Among 11 bismuth-doped crystals, the task is to identify a crystal whose change in volume per atom equals 2.068 % within 0.100 %. Each candidate in turn is calculated with PET-MAD-S 1.6 in UPET. Earlier calculations give the distance to the site's neighbours for each candidate, as shown in the following table.

```
candidate,crystal structure,defect,mean distance to neighbours (Å)
PtRhO4,Cmmm,"Bi-doped, cell of 24 atoms",2.103
CuAgHgSnS4,I-4,"Bi-doped, cell of 32 atoms",2.659
SnPbSeS,R3m,"Bi-doped, cell of 28 atoms",2.918
Ge3Sn,P3m1,"Bi-doped, cell of 36 atoms",2.820
WSiGe,I4mm,"Bi-doped, cell of 27 atoms",2.780
Si3Ge5Sn2,Imm2,"Bi-doped, cell of 30 atoms",2.728
Si,P6_3/mmc,"Bi-doped, cell of 36 atoms",2.623
Mg3TeC,Pm-3m,"Bi-doped, cell of 40 atoms",3.116
PdSe2,Pa-3,"Bi-doped, cell of 24 atoms",2.710
IrO2,P4_2/mnm,"Bi-doped, cell of 24 atoms",2.135
LaNiAuSn2,Cmme,"Bi-doped, cell of 30 atoms",2.834
```

For bismuth-doped crystals, it is known from earlier results that the distance to the site's neighbours and the change in volume per atom mostly move in opposite directions: those with a larger distance to the site's neighbours tend to have a smaller change in volume per atom. This served as a guide in choosing.

For Bi-doped PtRhO4, the first candidate, the change in volume per atom is 4.310 %.

Since the result lies above the target, the next candidate should have a larger distance to the site's neighbours. This is Bi-doped Si, with 2.623 Å, and its calculation gives 1.998 %.

This crystal is therefore the one that was sought, found after two runs.